The question here is which number of layers gives W2SeS3 (Cm) a band gap of 1.777 eV, within 0.090 eV. It is answered by a series of PBE calculations in CP2K. Structural relaxation was done separately, with PBE+D3(BJ), before the properties were calculated. Calculations are available only at the settings 1, 2, 3 and 5 layers.

The search begins at 5 layers, where the result is 0.000 eV. The result of the first run, made at an end of the range, is too low. Only settings on one side are left, and 3 layers comes next, giving 0.661 eV. Since the previous step was in the right direction but too short, the search goes further, to 2 layers, where the result is 1.140 eV. The last run came closer but fell short, so the setting is moved further, to 1 layer. This gives 1.837 eV. Since this value is within the tolerance of the target value, no further runs are needed.

The complete sequence of runs is shown in the table that follows, from first to last.

```
layers  band gap (eV)
5               0.000
3               0.661
2               1.140
1               1.837
```